We used VASP with PBE to work out which strain along [001] under uniaxial stress gave Sn (diamond) a volume per atom of 36.953 Å³, allowing 0.020 Å³ either way. Only the settings -1.6, -0.8, 0, +0.8 and +1.6 % are admissible for the calculations.

To begin with we ran at 0 %, and the result was 36.865 Å³.

Since stretching a crystal usually gives it more volume, and our value was too low, we went to +0.8 % next. It came out at 36.962 Å³.

That landed within the tolerance, which ended the search.